The target is a mean nearest-neighbour distance of 2.41 Å, with a tolerance of 0.03 Å, among 11 crystals of 5 elements. Each candidate is calculated in turn with PBE+D3(BJ) in VASP.

Known values of mean atomic mass for all candidates are listed here.

```
candidate               mean atomic mass (u)
Sr2MgCu2Bi2O8 (I4/mmm)                    58
CuH4C5SN3 (P2_1)                          14
NbWTe2SeS (P3m1)                         107
BiSb3Te3SeS2 (Cm)                        110
MgZnBiSbN4 (I-4m2)                        60
ReW2MoSeS7 (Pm)                           79
SbAsSeSI2 (P2_1)                          94
W3MoTe2Se4S2 (Pm)                        107
BiSb4As3Te6Se6 (Pm)                      108
BiSb2AsTe5Se (Cm)                        124
Hf2TiSnSe4S4 (Cm)                         81
```

Earlier results for crystals of 5 elements show that those with a higher mean atomic mass mostly have a larger mean nearest-neighbour distance. This guides the choice of candidates.

A first calculation for MgZnBiSbN4 yields a mean nearest-neighbour distance of 2.27 Å.

With the result too low, Hf2TiSnSe4S4 follows, having a higher mean atomic mass of 81 u. It gives 2.52 Å.

Drawing a straight line through the last two points, the target lies near a mean atomic mass of 72 u. The closest candidate left is ReW2MoSeS7, at 79 u, with a result of 2.41 Å.

The search ends here, since this crystal meets the target of 2.41 Å.